Our task is to find, among 11 crystals of space group P6_3mc, a crystal whose maximum zone-centre phonon frequency without LO shift equals 183 cm⁻¹ within 30 cm⁻¹. Calculations with PET-MAD-S 1.6+D3(BJ) in UPET 0.3.1 are carried out for one candidate at a time. The mean atomic mass of each candidate is already known and is listed below.

```
candidate  mean atomic mass (u)
CaAlSbO                      51
ZrSiC2                       36
TiSiC2                       25
CaAlPO                       29
K5AuBiP                      79
BiTeCl                      124
HfSiC2                       58
In2SeS                       85
MoPBr                        69
LaTeCl                      101
K5AuSbP                      68
```

For crystals of space group P6_3mc, earlier results indicate that the maximum zone-centre phonon frequency without LO shift is mostly lower where the mean atomic mass is higher. The choice of candidate is guided accordingly.

1. For In2SeS, the first candidate, the maximum zone-centre phonon frequency without LO shift is found to be 283 cm⁻¹.
2. As the result is too high, we proceed to LaTeCl, whose mean atomic mass of 101 u is higher. The calculation gives 182 cm⁻¹.

This crystal is therefore the one sought, and the search ends here.